At which pressure does the phonon-limited resistivity at 300 K of MoC (WC type) reach 7.98 μΩ cm, within 0.09 μΩ cm? This is answered here by calculations with r2SCAN in the unnamed plane-wave code. For this question, results exist at 0, 5, 10, 15 and 20 GPa only.

The first run, at 15 GPa, gives 7.10 μΩ cm. Too low so far. A second point is needed to see the direction, and the run at 20 GPa gives 6.75 μΩ cm. That moved away from the target. We therefore turn to the other side and try 5 GPa, obtaining 7.95 μΩ cm. That result is close enough to the target of 7.98 μΩ cm, and no further runs are needed.

For reference, the runs described in this section are listed below in the order they were performed.

| pressure (GPa) | resistivity from phonons at 300 K (μΩ cm) |
|---|---|
| 15 | 7.10 |
| 20 | 6.75 |
| 5 | 7.95 |